The task is to identify which of 13 crystals of two elements has a minimum direct gap of 3.691 eV, within 0.200 eV. The minimum direct gap is calculated for one candidate at a time with PBE+D3(BJ) in GPAW. Prior to these calculations, all structures were relaxed with PBEsol.

For all candidates, the mean atomic mass is available in advance, as given in the following table.

```
candidate,structure,mean atomic mass (u)
ZnS,zinc blende,48.7
BaTe,rock salt,132.5
SiO2,P1,20.0
Sr2Si,Pnma,67.8
NaI,rock salt,74.9
Li2S,antifluorite,15.3
GaSb,wurtzite,95.7
SiO2,C222_1,20.0
GeO2,rutile,34.9
LiI,zinc blende,66.9
BN,zinc blende,12.4
In2Te5,I4/m,123.9
GaN,wurtzite,41.9
```

Earlier results for crystals of two elements show that those with a higher mean atomic mass mostly have a smaller minimum direct gap. This guides the choice of the next candidate. The search begins with In2Te5. Its minimum direct gap is calculated as 0.886 eV. Since the result falls short of the target, the next candidate should have a lower mean atomic mass. This is NaI (74.9 u), which gives 3.762 eV. This crystal meets the target of 3.691 eV within the tolerance and is the one sought.